# Tuning the volume per atom of Bi2TeSe (P3m1) through the biaxial strain in the (0001) plane

We look for the biaxial strain in the (0001) plane that brings the volume per atom of Bi2TeSe (P3m1) to 31.84 Å³ (tolerance 0.02 Å³), calculating with MACE-MPA-0+D3(BJ) in MACE. The choice is limited to 0, +0.75, +1.5 and +2.25 %. Settings in between can't be run.

A first run at 0 % comes out at 31.67 Å³.

The value so far is too low. Since stretching a crystal usually gives it more volume, the next setting to try is +0.75 %. It gives 31.84 Å³. The search ends at +0.75 %, where 31.84 Å³ is close enough to 31.84 Å³.